We seek the pressure at which Hf5SiN8 (R-3m) has a band gap of 1.161 eV, to within 0.006 eV, and we use PBE in CP2K to find it. A relaxation with PBEsol precedes these calculations and fixes the crystal structures. We can run the calculation only at 0, 5, 10 and 15 GPa.

We begin at 15 GPa and obtain 1.037 eV. An extreme setting starts the search, and its result falls short of the target. This leaves candidates on one side only. Among them, 5 GPa comes next and gives 1.117 eV. The last two runs, joined by a straight line, point to roughly −0.5 GPa. We choose 0 GPa, the nearest available setting, and find 1.161 eV. The value falls within the tolerance, which concludes the search.